The question was which of 9 films with (101) faces that contain nickel had a net spin moment per atom of 1.9 μB, within 0.1 μB. It was answered by PBE calculations in SIESTA, one candidate after another.

For each candidate, the density of states near the Fermi level from earlier calculations is given here.

```
candidate,crystal structure,film,DOS within 0.2 eV of the Fermi level (states/eV per atom)
Fe3Ni5Pt2(101),–,"10 Å, Pt at the surface",0.846
FeNi2Ru(101),–,"8 Å, Ru at the surface",1.070
KNi2S2(101),I4/mmm,11.0 Å,0.955
FeNi(101),–,"8 Å, Fe at the surface",0.887
Mn2Fe3Ni5(101),–,"10 Å, Mn at the surface",0.751
TlNi2SO(101),–,"7 Å, O at the surface",0.911
NiPt(101),P4/mmm,8.7 Å,1.583
FeNi2Pt(101),–,"8 Å, Pt at the surface",0.916
MnFeNi2(101),–,"8 Å, Mn at the surface",0.847
```

Candidates were chosen using a trend seen in earlier results for films with (101) faces that contain nickel, where a higher density of states near the Fermi level mostly came with a smaller net spin moment per atom.

First, NiPt(101) was calculated, giving 0.6 μB.

Since the value was too low, KNi2S2(101) was calculated next, as its density of states near the Fermi level of 0.955 states/eV per atom was lower. The result was 0.3 μB.

Contrary to the rule of thumb, KNi2S2(101) took the value further from the target. The density of states near the Fermi level alone did not decide the outcome, and the search went on. To raise the value, a lower density of states near the Fermi level was needed. Mn2Fe3Ni5(101), with a density of states near the Fermi level of 0.751 states/eV per atom, came next and gave 1.8 μB.

This was the crystal that had been looked for, and the search ended after three runs.